Finding a target refractive index among crystals that contain indium

Among 14 crystals that contain indium, one is sought with a refractive index of 3.035, within 0.050. Since each refractive index must be calculated with r2SCAN in the unnamed code, the candidates are taken one by one. The table below lists the minimum direct gap of every candidate, taken from earlier calculations.

| candidate | structure | minimum direct gap (eV) |
|---|---|---|
| ScInO3 | R3c | 3.5 |
| In2SiF6 | Fm-3m | 4.1 |
| LiInSe2 | I-42d | 2.1 |
| In2O3 | R-3c | 1.8 |
| AlInAsP | Pmm2 | 1.6 |
| AlIn3O6 | R3 | 2.5 |
| Al11InO17 | P6_3/mmc | 4.1 |
| Al5In3N8 | Pm | 2.1 |
| Sc2InN3 | Immm | 2.1 |
| Li2In2SeS3 | C2 | 2.5 |
| NbInO4 | P2/c | 3.9 |
| ZrIn2F6 | C2/m | 3.3 |
| GaIn3O6 | R3 | 2.1 |
| Al5InAs6 | P31m | 2.0 |

Among crystals that contain indium, a larger minimum direct gap has mostly been found together with a lower refractive index in earlier results. The search makes use of this. Starting with In2SiF6, the refractive index is found to be 1.691. The result falls short of the target. The next candidate therefore has a smaller minimum direct gap: AlInAsP (1.6 eV), which gives 3.009. This agrees with the target of 3.035 within the tolerance, which identifies the crystal sought after two runs.